**Setting share of Si replaced by C so that Si (diamond) has the wanted mean nearest-neighbour distance**

Question: at which share of Si replaced by C does the mean nearest-neighbour distance of Si (diamond) reach 1.61 Å, within 0.03 Å? Answered with PBEsol calculations in Quantum ESPRESSO. The available settings are 0, 25, 62.5, 87.5 and 100 %, and no runs can be made at other values.

Initial setting 62.5 % gives 1.73 Å. The value is above the target, and the direction is not yet known. Second run at 87.5 % gives 1.62 Å. This meets the target within the tolerance, and no further runs are needed.